Which of the crystals that contain zinc has the wanted formation energy

The task: among 14 crystals that contain zinc, find a crystal with a formation energy of −0.9877 eV/atom, within 0.0700 eV/atom. SIESTA with PBEsol calculates one candidate after another.

The table below lists the mean nearest-neighbour distance of every candidate, taken from earlier calculations.

```json
[
  {"candidate": "Zn5CuO6 (P3m1)", "mean nearest-neighbour distance (Å)": 1.96},
  {"candidate": "ZnSn2Te3 (P-3m1)", "mean nearest-neighbour distance (Å)": 3.02},
  {"candidate": "Ba4Zn2Bi2AsP (Cm)", "mean nearest-neighbour distance (Å)": 2.90},
  {"candidate": "ZnCoCu4Pb2Se8 (Amm2)", "mean nearest-neighbour distance (Å)": 2.42},
  {"candidate": "Zn3Pt3Sb2 (Pmm2)", "mean nearest-neighbour distance (Å)": 2.65},
  {"candidate": "MgZn2 (P6_3/mmc)", "mean nearest-neighbour distance (Å)": 2.66},
  {"candidate": "Zn3CdSe4 (P-43m)", "mean nearest-neighbour distance (Å)": 2.50},
  {"candidate": "Li4Zn4Sb3P (P-43m)", "mean nearest-neighbour distance (Å)": 2.58},
  {"candidate": "Zn3CdSe4 (Pm)", "mean nearest-neighbour distance (Å)": 2.48},
  {"candidate": "ZnCdSeS (I2_12_12_1)", "mean nearest-neighbour distance (Å)": 2.43},
  {"candidate": "Mg3Zn2O5 (Immm)", "mean nearest-neighbour distance (Å)": 2.11},
  {"candidate": "ScZn2CuS4 (I-42m)", "mean nearest-neighbour distance (Å)": 2.33},
  {"candidate": "Zn3Sb2 (Pn-3m)", "mean nearest-neighbour distance (Å)": 2.69},
  {"candidate": "MgZn2O3 (Imm2)", "mean nearest-neighbour distance (Å)": 1.97}
]
```

The choice follows a trend from earlier results for crystals that contain zinc: those with a larger mean nearest-neighbour distance mostly have a higher formation energy.

A first calculation for ZnCoCu4Pb2Se8 yields −0.1492 eV/atom. The result lies above the target. We therefore turn to Mg3Zn2O5, whose mean nearest-neighbour distance of 2.11 Å is smaller, and obtain −2.4225 eV/atom. Joining the last two results by a straight line, we expect the target at a mean nearest-neighbour distance of about 2.31 Å. ScZn2CuS4, at 2.33 Å, lies nearest and gives −1.0030 eV/atom. The crystal thus fulfils the condition, and the search ends after three runs.